One of 8 crystals of space group P-6m2 is to be found whose degree of spin polarisation near the Fermi level is 31.6 %, to within 2.0 %. SCAN calculations in GPAW treat one candidate at a time. All calculations use structures relaxed earlier with rev-vdW-DF2. The table lists the known mean atomic mass of each candidate.

| candidate | mean atomic mass (u) |
|---|---|
| ReWSe4 | 114.3 |
| TaFeTe2S2 | 92.7 |
| ReMoTe4 | 132.1 |
| FeSbTe2S2 | 82.8 |
| NbFeTe2S2 | 78.0 |
| FeBPN | 27.9 |
| TaFeS4 | 60.8 |
| ReWS4 | 83.0 |

For crystals of space group P-6m2, a higher mean atomic mass has mostly gone with a higher degree of spin polarisation near the Fermi level in earlier results, and the choice follows this. ReWSe4 is calculated first and gives 73.5 %. To lower the result, the next crystal has a lower mean atomic mass: TaFeS4, 60.8 u, giving 32.5 %. This matches the target of 31.6 %, so this crystal is the one sought. The search ends after two runs.